# Which of the crystals that contain zinc has the wanted minimum direct gap

This search looks among 13 crystals that contain zinc for a minimum direct gap of 3.76 eV, within 0.20 eV, calculating one candidate at a time with WC in SIESTA 5.4.2.

The table below lists the formation energy of each candidate, taken from earlier calculations.

| candidate | formation energy (eV/atom) |
|---|---|
| MgZn2Cd2S5 (R3m) | -0.862 |
| ZnCdTeSe (P3m1) | -0.424 |
| ZnSiO3 (R32) | -2.194 |
| Zn3CdSe4 (Cm) | -0.581 |
| ZnBe3Se4 (P3m1) | -0.678 |
| Mg3ZnF8 (C2/m) | -3.327 |
| Zn4TeSe2S (Pmm2) | -0.558 |
| Zn3SeS2 (P6_3mc) | -0.729 |
| ZnSiO3 (R-3) | -2.389 |
| Zn3Be2Se2S3 (R3m) | -0.724 |
| ZnCdGeO4 (Imma) | -1.417 |
| ZnCd4Te4Se (R3m) | -0.288 |
| ZnGeO2 (Pmc2_1) | -1.377 |

Earlier results for crystals that contain zinc show that those with a higher formation energy mostly have a smaller minimum direct gap, and this guides the choice.

First, Zn3Be2Se2S3 is calculated, giving 2.16 eV. Too low. Next comes ZnCdGeO4, whose formation energy is lower at -1.417 eV/atom, and it gives 0.49 eV. Contrary to the rule of thumb, the value for ZnCdGeO4 is further from the target, so more than formation energy matters. The search proceeds. Since the result is too low, Mg3ZnF8 is chosen for its lower formation energy (-3.327 eV/atom). It gives 5.86 eV. Drawing a straight line through the last two results points to a formation energy of about -2.580 eV/atom. ZnSiO3 (R-3), with -2.389 eV/atom, is nearest among those left and gives 4.27 eV. The last two results, joined by a straight line, suggest a formation energy near -2.088 eV/atom. Next is ZnSiO3 (R32) (-2.194 eV/atom), the closest remaining, with 3.75 eV. With the target of 3.76 eV met within the tolerance, this crystal is the one that was looked for.